Question: which of 8 crystals of space group C2/m that contain selenium has a volume per atom of 24.427 Å³, within 0.700 Å³? The volume per atom is calculated with MACE-MPA-0+D3(BJ) in MACE, one candidate at a time. Already known for every candidate is its mean atomic mass:

| candidate | mean atomic mass (u) |
|---|---|
| Bi4Te4SeS | 146 |
| Ga2Se2S3 | 56 |
| Cs2GeSe3 | 96 |
| ZrHfSe2S2 | 82 |
| Cs2PbSe3 | 118 |
| Cs2SnSe3 | 104 |
| As2Se3 | 77 |
| ZrHf2Se6 | 102 |

For crystals of space group C2/m that contain selenium, a higher mean atomic mass has mostly gone with a larger volume per atom in earlier results, and the choice follows this. Bi4Te4SeS is calculated first and gives 31.503 Å³. The result is above the target. A lower mean atomic mass is needed, so Cs2PbSe3 (118 u) comes next and gives 39.955 Å³. Cs2PbSe3 moved the result away from the target, against the rule of thumb. So mean atomic mass is not all that counts. The search continues. Since the value is too high, the next candidate has a lower mean atomic mass: Ga2Se2S3, with 56 u. Result: 22.674 Å³. The value falls short of the target, so the choice moves to a higher mean atomic mass. As2Se3 (77 u) gives 24.278 Å³. This crystal meets the target 24.427 Å³, and the search ends.